## Search of crystals of space group Cm for a target mean nearest-neighbour distance

The search covers 9 crystals of space group Cm. Target: a mean nearest-neighbour distance of 2.382 Å, tolerance 0.030 Å. Each candidate is calculated separately with PBEsol in VASP 6.6.1.

The candidates and their known mean atomic mass values are as follows.

```
candidate   mean atomic mass (u)
Cd5PbSe4S2                  95.8
Hf2NbW2N5                   88.8
Si2GeSn3N8                  42.6
HfTi2VO8                    37.8
YSc2AlGaN5                  34.6
Si2Ge5Sn5                   84.4
AlGaInSb3                   96.1
Co2Ni                       58.9
Y3AlInN5                    47.9
```

For crystals of space group Cm, earlier results show that those with a higher mean atomic mass mostly have a larger mean nearest-neighbour distance. The next candidate is chosen on this basis.

Candidate 1: Y3AlInN5. Result: 2.152 Å. To raise the value, a crystal with a higher mean atomic mass is taken: Si2Ge5Sn5, at 84.4 u. Its result is 2.522 Å. The result is above the target, so the next candidate has a lower mean atomic mass: Co2Ni, at 58.9 u. It gives 2.433 Å. The mean atomic mass window set by the results and the search rule, 47.9 u to 58.9 u, contains no untried candidate, so the search ends without a match. The closest result was for Co2Ni, which gave 2.433 Å.